The density of states near the Fermi level of SnPb3 (C2/m) is to be brought to 0.485 states/eV per atom, within 0.006 states/eV per atom, by choice of the share of Pb replaced by Hg. Runs at several settings are calculated with PW91 in FLEUR MaX-R8.1. All structures had been relaxed beforehand, with PBEsol. Runs may be carried out at 0, 33.3, 66.7 and 100 %, and at no other settings.

At 66.7 %, a value of 0.433 states/eV per atom is found in the first run.

The value is too low. Since the direction is not yet known, 0 % is tried next, and 0.517 states/eV per atom is obtained.

Linear estimation from the last two runs points to about 25 %, so 33.3 % is used as the nearest setting. This yields 0.485 states/eV per atom.

This result is accepted, as it falls within the tolerance of the target. The search required three runs.